Searching crystals of space group P3m1 for a target density

The task is to find, among 11 crystals of space group P3m1, one with a density of 8.47 g/cm³, to within 0.20 g/cm³. Each candidate needs its own PBE+D3(BJ) calculation in VASP 6.6.1.

You start from the known mean atomic masses of the candidates, listed below.

```
candidate     mean atomic mass (u)
Be2AsI                          55
Re4TeSe5S2                     111
CuBiNF                          76
SiSnSe3S                        69
TaNbW2Se8                      106
NbBiCl                         112
Nb2Mo2TeSe7                     88
Pt3SnSe7S                      107
Pt2Mo2Te3Se5                   113
Al3In3Sb2N4                     60
TiNbSeS3                        53
```

Past results for crystals of space group P3m1 guide the search. In these crystals a higher mean atomic mass mostly means a higher density.

1. You start with Pt2Mo2Te3Se5, which gives 8.77 g/cm³.
2. Since the value exceeds the target, Re4TeSe5S2 comes next, with a lower mean atomic mass of 111 u. It gives 9.73 g/cm³.
3. Contrary to the rule, Re4TeSe5S2 moves away from the target. So the mean atomic mass is only part of the picture, and the search goes on. Since the value exceeds the target, Nb2Mo2TeSe7 comes next, with a lower mean atomic mass of 88 u. It gives 6.99 g/cm³.
4. A linear estimate from the last two results points to a mean atomic mass near 100 u. The closest remaining candidate is TaNbW2Se8 (106 u), which yields 8.57 g/cm³.

That matches the target of 8.47 g/cm³, and the search ends after four runs.